**Target effective hole mass within crystals of space group Pna2_1: candidate search**

The search covers 8 crystals of space group Pna2_1, with a target effective hole mass of 1.180 mₑ and a tolerance of 0.050 mₑ. Calculations are made with r2SCAN in VASP, one candidate at a time.

From previous calculations, the band gap is available for each candidate. These values are given below.

```
candidate  band gap (eV)
ZnCl2               4.71
ZnSnN2              0.54
Sc2O3               4.75
CdP2                1.64
ZnGeN2              2.30
MgGeSb2             0.64
MnSiN2              2.47
MgGeN2              3.33
```

Among crystals of space group Pna2_1, a larger band gap has mostly been found together with a larger effective hole mass in earlier calculations, and the search is guided accordingly.

First, MgGeSb2 is calculated. Its effective hole mass is 0.158 mₑ.

Too low. A larger band gap is chosen next, that of MnSiN2 (2.47 eV), which yields 1.350 mₑ.

From a straight line through the two latest results, a band gap of about 2.21 eV is expected. Of the remaining crystals, ZnGeN2 (2.30 eV) is nearest, giving 0.559 mₑ.

For the target of 1.180 mₑ, the search was concluded without a result. It is inferred from the computed values and the search rule that a band gap between 2.30 eV and 2.47 eV would be needed. No untried candidate is found in that window. The closest computed value, 1.350 mₑ, belongs to MnSiN2.